## Tuning the density of WP2 (Cmc2_1) by biaxial strain in the (001) plane

Target: a density of 8.89 g/cm³ for WP2 (Cmc2_1), within 0.03 g/cm³. Variable: biaxial strain in the (001) plane. Method: PET-MAD-S 1.6 in UPET. The calculations can be done at -2.4, -1.2, 0, +1.2 and +2.4 % and at no other setting.

A first calculation at 0 % yields 9.18 g/cm³. Because stretching a crystal usually lowers its density and the current value is too high, the next setting to try is +1.2 %. This yields 9.03 g/cm³. The last two runs define a straight line. It hits the target near +2.3 %. The run at +2.4 %, the nearest setting, gives 8.89 g/cm³. The target was 8.89 g/cm³. This result is within the tolerance, so the search ends.